### Finding the strain along [1-100] under uniaxial stress that gives Ca2Si3C (R32) a chosen transverse strain

Which strain along [1-100] under uniaxial stress gives Ca2Si3C (R32) a transverse strain of −0.771 %? A deviation of up to 0.080 % is accepted. The transverse strain is calculated with PET-MAD-S 1.6 in UPET 0.3.1. The choice of setting is limited to -2.4, -1.2, +1.2 and +2.4 %.

A first calculation at −2.4 % gives 0.781 %. Current value: too high. Because a crystal that is stretched in one direction usually shrinks across it, we move to −1.2 %. Result: 0.396 %. Assuming a straight line through the last two runs, the target falls at about +2.4 %. The nearest setting, +2.4 %, gives −0.722 %. Close enough to the target of −0.771 %. The search ends after three runs.